This entry searches 12 crystals of space group I-4 for a transverse speed of sound of 2.10 km/s, allowing a deviation of 0.20 km/s. Each candidate is calculated separately with SevenNet-l3i5 in SevenNet 0.13.0.

Previous calculations have established the mean nearest-neighbour distance of all candidates. The values are collected in the table that follows.

| candidate | mean nearest-neighbour distance (Å) |
|---|---|
| ZnCdSi2As4 | 2.439 |
| SrCaWMoO8 | 1.937 |
| Si4GeC5 | 1.907 |
| ZnHg4Te4Se | 2.713 |
| ScSbO4 | 1.900 |
| CdHg4Te4Se | 2.809 |
| Mg4ScNbO8 | 1.921 |
| TaNbAl2O8 | 1.835 |
| Hf2SiGeO8 | 1.798 |
| Si4PbC5 | 1.930 |
| LuYV2O8 | 1.855 |
| Si4SnC5 | 1.926 |

For crystals of space group I-4, previous results indicate that the transverse speed of sound is mostly lower where the mean nearest-neighbour distance is larger. The choice of the next candidate is based on this trend. The first calculation concerns Hf2SiGeO8, and the result is 3.37 km/s. The value lies above the target. The search therefore turns to Si4PbC5, whose mean nearest-neighbour distance of 1.930 Å is larger, and obtains 4.54 km/s. For Si4PbC5, the value departs from the target rather than approaching it, which shows that the mean nearest-neighbour distance is not all that matters. The search goes on. A larger mean nearest-neighbour distance is called for, as the last value was too high. For ZnHg4Te4Se, with a mean nearest-neighbour distance of 2.713 Å, the calculation gives 1.37 km/s. According to a linear estimate, a mean nearest-neighbour distance of approximately 2.533 Å should meet the target. The nearest of the remaining crystals is ZnCdSi2As4, whose mean nearest-neighbour distance is 2.439 Å, and the calculation gives 2.16 km/s. This crystal is the one sought, and the search concludes after four runs.